**Pressure needed for a chosen mean nearest-neighbour distance in SiGeO4 (C2)**

Which pressure brings the mean nearest-neighbour distance of SiGeO4 (C2) to 1.6460 Å within 0.0007 Å? Runs with MACE-MPA-0 in MACE 0.3.16 answer this. The search is limited to 0, 3, 6, 9 and 12 GPa. Runs at other settings are not possible.

We start at 0 GPa. The result is 1.6580 Å. So far the result is too high. We know that pressure usually brings the atoms closer together. This points to 6 GPa, which gives 1.6494 Å. The linear estimate is about 8.4 GPa. We use 9 GPa, the nearest setting, and obtain 1.6462 Å. That matches 1.6460 Å within the tolerance, and the search is done.